The question here is at which number of layers the ionisation energy of WS2 (P6_3/mmc) reaches 5.28 eV, within 0.02 eV. Calculations with r2SCAN+D3(BJ) in VASP are used to answer it. Only the settings 1, 2, 3 and 4 layers were available for the runs.

First, 2 layers is tried, giving 5.47 eV. This is too high, and a single run does not show which way to go, so a second run is made at 3 layers. It gives 5.34 eV. Moving on in the same direction, the next run is at 4 layers and gives 5.29 eV. With this value inside the tolerance, the search is complete after three runs.